Which of 15 crystals of space group Imm2 has a maximum zone-centre phonon frequency without LO shift of 426.8 cm⁻¹, within 20.0 cm⁻¹? The maximum zone-centre phonon frequency without LO shift is calculated for one candidate at a time with PET-OMAD-S in UPET 0.3.1. The following table gives the mean nearest-neighbour distance of the candidates, taken from earlier calculations.

```
candidate	mean nearest-neighbour distance (Å)
Ga2InAs3	2.480
Hf3Ti3N8	2.007
Mg2PbTe2Se	2.751
Al3GaInAs5	2.479
Si4Ge3Sn3	2.481
Si7Ge3	2.360
La2AlPtGe2	2.706
Ta2Nb2VN5	2.123
Ga3As2P	2.387
Al2InAsN2	2.049
W5Si9Ge	2.591
Al5AsP4	2.375
Al2InSb2As	2.608
Al2Ga3SbAs4	2.481
NbBiAs2I2	2.725
```

The choice is guided by earlier results for crystals of space group Imm2. In these, the crystals with a larger mean nearest-neighbour distance mostly have a lower maximum zone-centre phonon frequency without LO shift.

Starting with La2AlPtGe2, we obtain 344.4 cm⁻¹. The value is short of the target, so a crystal with a smaller mean nearest-neighbour distance comes next. For W5Si9Ge, with 2.591 Å, the result is 436.0 cm⁻¹. This result is within the tolerance, so this is the crystal being sought.